Among crystals that contain tantalum: finding a crystal with a given mean nearest-neighbour distance

The question was which of 11 crystals that contain tantalum had a mean nearest-neighbour distance of 2.084 Å, within 0.030 Å. We calculated the mean nearest-neighbour distance one candidate at a time, with WC in Quantum ESPRESSO 7.5. The table below lists the known mean atomic mass of each candidate.

| candidate | structure | mean atomic mass (u) |
|---|---|---|
| TaNbP2 | Imm2 | 83.95 |
| TaW | CsCl type | 182.39 |
| Hf3TaC4 | Pm-3m | 95.56 |
| TaC | rock salt | 96.48 |
| BaTaO3 | cubic perovskite | 73.26 |
| TaAlRu2 | Heusler | 102.52 |
| ZrTaC2 | P4/mmm | 74.05 |
| TaNbAg2O6 | R-3 | 58.56 |
| TaRuC2 | P-6 | 76.51 |
| TaC | P6_3/mmc | 96.48 |
| TaMo | Cmmm | 138.45 |

Earlier results for crystals that contain tantalum showed a pattern. Those with a higher mean atomic mass mostly had a larger mean nearest-neighbour distance. This guided the choice.

We started with BaTaO3. It gave 2.204 Å.

Above the target. A crystal with a lower mean atomic mass was needed. We took TaNbAg2O6 (58.56 u), which gave 2.067 Å.

That was within the tolerance, so this crystal was the one sought. No more crystals were tried.